Crystals that contain molybdenum: selection by longitudinal speed of sound

Among 10 crystals that contain molybdenum, a crystal is sought whose longitudinal speed of sound equals 5.2 km/s, within 0.1 km/s. Each candidate is calculated in turn with PET-MAD-S 1.6 in UPET. Known values of the mean atomic mass for all candidates appear in the table below.

| candidate | structure | mean atomic mass (u) |
|---|---|---|
| ZrTa2MoSi2 | Fmm2 | 101 |
| W3Mo5 | P2/m | 129 |
| Ti4MoC2N3 | R3m | 35 |
| PdMoS4 | Imma | 55 |
| TaMoC2 | R3m | 75 |
| TiMo3N4 | P2/m | 49 |
| TaMo3As4 | P-6m2 | 96 |
| HfMo3N4 | P-6m2 | 65 |
| TaMo | CsCl type | 138 |
| WMoSiC | P3m1 | 80 |

Among crystals that contain molybdenum, a higher mean atomic mass has mostly gone with a lower longitudinal speed of sound in earlier results. The choice of candidate follows this.

For the first candidate, W3Mo5, the longitudinal speed of sound comes out as 5.0 km/s. This is too low, so a crystal with a lower mean atomic mass comes next: ZrTa2MoSi2, whose mean atomic mass is 101 u. It gives 5.3 km/s. Since its value falls within the tolerance, this crystal is the one sought.